The task is to find, among 14 crystals that contain tungsten, one with a Debye temperature of 409.1 K, to within 10.0 K. Each candidate is calculated separately with r2SCAN in VASP.

The table below lists each candidate with its mean atomic mass, which is known in advance.

| candidate | structure | mean atomic mass (u) |
|---|---|---|
| WO3 | R-3c | 58 |
| WB2 | P6/mmm | 68 |
| ZrW2 | cubic Laves | 153 |
| TiWN2 | Pmm2 | 65 |
| Al10WMo | P312 | 46 |
| PtW3 | Pm-3n | 187 |
| GaWBiO6 | P312 | 62 |
| Au4W | I4/m | 194 |
| Ta2WB6 | R-3m | 68 |
| Nb4W5 | P-3m1 | 143 |
| Cu7W | Fm-3m | 79 |
| V2FeW | Heusler | 85 |
| NbW | Fd-3m | 138 |
| ScWO4 | Cmmm | 49 |

Earlier data on crystals that contain tungsten show a tendency that helps here. Those with a higher mean atomic mass mostly have a lower Debye temperature, and the next candidate is chosen accordingly.

We begin with PtW3. Its Debye temperature comes out as 316.1 K.

The result falls short, and the next choice is Nb4W5, whose mean atomic mass of 143 u is lower. It yields 332.5 K.

That is too low, so the next candidate has a lower mean atomic mass: NbW, with 138 u. It gives 302.9 K.

The rule of thumb fails for NbW, whose result lies further from the target. Something besides the mean atomic mass plays a part, and the search continues. Since the result lies below the target, we turn to a crystal with a lower mean atomic mass. This is Cu7W, at 79 u, and it gives 338.7 K.

The value is too low. A lower mean atomic mass should help, so WO3 (58 u) is next. Its result is 426.3 K.

Joining the last two results by a straight line, the target falls at a mean atomic mass of roughly 62 u. Among those left, GaWBiO6 with 62 u is nearest, and its result is 405.5 K.

That is within the tolerance of the target, and this crystal is the one we wanted.